Using SevenNet-0 calculations in SevenNet 0.13.0, one crystal at a time, we look among 10 crystals of space group R3m that contain copper for a longitudinal speed of sound of 5.715 km/s, within 0.100 km/s. From earlier calculations we have the volume per atom for each candidate. These values are shown below.

```
candidate   volume per atom (Å³)
Cu3AgPt                     14.2
K2Na3CuSb2                  30.3
Co2CuAg                     13.0
ZnCuSe2                     22.4
Mg2Cu3O5                    11.9
Co3NiCu                     11.1
Al2CuAg                     15.4
CuSbSO                      18.6
In7Cu4Sb                    22.2
Zn2CuGeO4                   12.5
```

Earlier results for crystals of space group R3m that contain copper show that volume per atom and longitudinal speed of sound mostly move in opposite directions, so that a larger volume per atom tends to go with a smaller value of longitudinal speed of sound. We use this to guide the choice among the candidates.

The first candidate is Zn2CuGeO4, and its longitudinal speed of sound comes out as 4.844 km/s. The value lies below the target, so the next candidate should have a smaller volume per atom. We take Co3NiCu, with 11.1 Å³, and obtain 5.700 km/s. We have therefore found the crystal we were looking for, after two runs in total.